Which of 13 crystals of space group R3 has a band gap of 2.21 eV, within 0.20 eV? Candidates are calculated one by one, using G0W0@PBEsol in VASP 6.6.1. Structural relaxation was carried out separately, with PBE, prior to these calculations.

The following table gives the known mean atomic mass for every candidate.

| candidate | mean atomic mass (u) |
|---|---|
| ScAl2GaO6 | 26 |
| Li2TiWO6 | 34 |
| NaLiTaNbO6 | 40 |
| Li2TaNbO6 | 38 |
| AlB5N6 | 14 |
| Li2TaNbS6 | 48 |
| Sc3GaIn2N6 | 43 |
| Li2ZrWO6 | 38 |
| GaIn2BiO6 | 60 |
| Sc3InO6 | 35 |
| Mg2TiGeO6 | 27 |
| GaIn3O6 | 51 |
| Ti2AlCuO6 | 28 |

Earlier results for crystals of space group R3 show that those with a higher mean atomic mass mostly have a smaller band gap. This guides the choice of candidates. Li2TaNbS6 was calculated first and gives 1.46 eV. Next comes NaLiTaNbO6, chosen for its lower mean atomic mass of 40 u because the last result was too low, and it yields 4.85 eV. From the last two results, a linear estimate puts the target at a mean atomic mass of roughly 46 u. Among those left, Sc3GaIn2N6 is nearest with 43 u. It yielded 2.22 eV. That identifies the crystal sought. The search is complete after three runs.